## The maximum zone-centre phonon frequency without LO shift across crystals of three elements and the crystal closest to a target

The task: find, among 13 crystals of three elements, a crystal whose maximum zone-centre phonon frequency without LO shift is 492.0 cm⁻¹ within 20.0 cm⁻¹. We run r2SCAN in VASP, one candidate at a time.

For each candidate, the mean nearest-neighbour distance is already known from earlier calculations, as listed here.

| candidate | mean nearest-neighbour distance (Å) |
|---|---|
| NbAlO4 (P2/c) | 1.8901 |
| Al4SeS3 (Pm) | 2.3149 |
| Al4PN3 (P-43m) | 1.9899 |
| PbBrCl (Cmmm) | 2.9395 |
| MgSc2Al (Heusler) | 3.0008 |
| RbIn3Se2 (P6/mmm) | 3.1710 |
| MnAuSi (half-Heusler) | 2.5926 |
| In4AsP3 (P-43m) | 2.5720 |
| CdSnSe2 (P4/mmm) | 2.9207 |
| Al2InSb3 (I-4m2) | 2.7080 |
| LaRuSi (P4/nmm) | 2.6487 |
| TiAlCo2 (P4/mmm) | 2.5168 |
| B2SbAs (R3m) | 2.1213 |

In earlier results for crystals of three elements, the maximum zone-centre phonon frequency without LO shift was mostly lower where the mean nearest-neighbour distance was larger. This tells us which candidate to try next. For TiAlCo2, the first candidate, the maximum zone-centre phonon frequency without LO shift is 402.6 cm⁻¹. Below the target, so a smaller mean nearest-neighbour distance is next: Al4SeS3 with 2.3149 Å. Result: 492.9 cm⁻¹. So this crystal is the one we were looking for.